**The minimum direct gap as a search criterion across crystals of three elements**

Target: a minimum direct gap of 1.15 eV, within 0.09 eV. Candidates: 12 crystals of three elements. Method: PBE in CP2K 2026.2, one candidate per run.

Earlier calculations give the mean nearest-neighbour distance of each candidate:

```
candidate     structure  mean nearest-neighbour distance (Å)
Hf4SeS7             R3m                                 2.55
Sc4InN5            C2/m                                 2.23
TiNiSn     half-Heusler                                 2.59
Hf3SiO8            C2/m                                 1.92
WSiO5              I4mm                                 1.73
Ba3Sc2S6         I4/mmm                                 2.67
Hf4TiO10           C2/m                                 2.14
Ba3In2O6         I4/mmm                                 2.28
AlGa2N3           P-3m1                                 2.10
Ge2SnTe3         I4/mmm                                 3.01
HfGeO4            F-43m                                 1.78
YGaN2             P-4m2                                 2.10
```

For crystals of three elements, mean nearest-neighbour distance and minimum direct gap mostly move in opposite directions in earlier results. A larger mean nearest-neighbour distance therefore suggests a smaller minimum direct gap.

The search begins with HfGeO4, which gives 4.57 eV. This is too high, so a crystal with a larger mean nearest-neighbour distance is next: Ge2SnTe3, with 3.01 Å. It gives 0.27 eV. By a straight line through the last two points, the target lies near a mean nearest-neighbour distance of 2.76 Å. We take Ba3Sc2S6, with 2.67 Å, and obtain 1.16 eV. The tolerance is met. The search is complete after three runs.